# Search for a target band gap among crystals of 5 elements

The aim is a crystal among 12 crystals of 5 elements whose band gap is 1.414 eV, within 0.100 eV. The band gap is obtained with HSE06 in VASP 6.6.1 for one candidate after another. The following values of formation energy come from earlier calculations on the candidates.

```
candidate               formation energy (eV/atom)
ZnCuAgSnSe4 (P1)                           -0.5030
BaCaAlRuO6 (F-43m)                         -2.3746
CdAg2SnTe3S (Cc)                           -0.3355
Al5Ga2InSb4As4 (P1)                        -0.2017
Zr2HfTiS6O2 (C2)                           -1.8071
ZnCd3TeSe2S (Amm2)                         -0.6691
Ba4ZrHfTi2O12 (I4/mmm)                     -3.3825
Ba2Ca2BiAsS (I4mm)                         -1.4625
MgAg2GeSe2S2 (Fmm2)                        -0.5847
Ca2Pb2BiSbS (I4mm)                         -0.6958
Zr2HfTiS4O4 (C2)                           -2.3235
KNaTaNbO6 (Pmmm)                           -2.6932
```

The choice among crystals of 5 elements is guided by earlier results. Within crystals of 5 elements, a higher formation energy mostly comes with a smaller band gap.

A first calculation for ZnCd3TeSe2S yields 0.913 eV. Since the value is below the target, Ba2Ca2BiAsS is chosen for its lower formation energy of -1.4625 eV/atom. Its result is 1.033 eV. The result falls short of the target. Zr2HfTiS4O4, whose formation energy is lower at -2.3235 eV/atom, follows and gives 1.456 eV. The search ends with this crystal, which meets the target of 1.414 eV after three runs.